Goal: a density of 4.252 g/cm³ for GaB4N5 (R3m), within 0.010 g/cm³, by choice of biaxial strain in the (10-10) plane. The runs are done with r2SCAN in VASP. The choice of settings is limited to -1, 0, +1 and +2 %.

The first run, at 0 %, gives 4.390 g/cm³. The value so far is too high. Since stretching a crystal usually lowers its density, the next run uses +2 %. It gives 4.249 g/cm³.

The value is close enough to the target, so the search ends after two runs. The exact value 4.252 g/cm³ would lie at about +1.96 %, interpolating between the runs.